At which pressure does the maximum zone-centre phonon frequency without LO shift of CaPd2 (cubic Laves) reach 272.2 cm⁻¹, within 3.0 cm⁻¹? This section answers the question with r2SCAN calculations in GPAW. Calculations are available only at 0, 4, 8 and 12 GPa.

At 0 GPa, the starting point, the value is 253.2 cm⁻¹.

A value that is too low at the extreme setting of the range leaves only one direction open. The search continued with 8 GPa and obtained 293.4 cm⁻¹.

From a linear estimate through the last two points, the target lies at about 3.8 GPa. The next run therefore uses 4 GPa and gives 274.2 cm⁻¹.

The value falls within the tolerance, which ends the search after three runs.